### PrO2 (fluorite): choosing the pressure to reach a target density

We want to find the pressure at which PrO2 (fluorite) has a density of 7.63 g/cm³, give or take 0.01 g/cm³. The runs use PBEsol in VASP. The choice is limited to 0, 2, 4, 6 and 8 GPa. Runs at other settings are not possible.

At 0 GPa, the first calculation gives 7.47 g/cm³. The result so far is too low, and pressure raises the density. On that basis the search continues with 2 GPa, which returns 7.55 g/cm³. A linear estimate from the last two runs puts the target near 4.0 GPa. We run at 4 GPa, the closest setting available, and get 7.63 g/cm³. The result lies within the tolerance, which completes the search after three runs.

The following table gathers the runs described so far, in the sequence in which they were made.

```
pressure (GPa)  density (g/cm³)
0                          7.47
2                          7.55
4                          7.63
```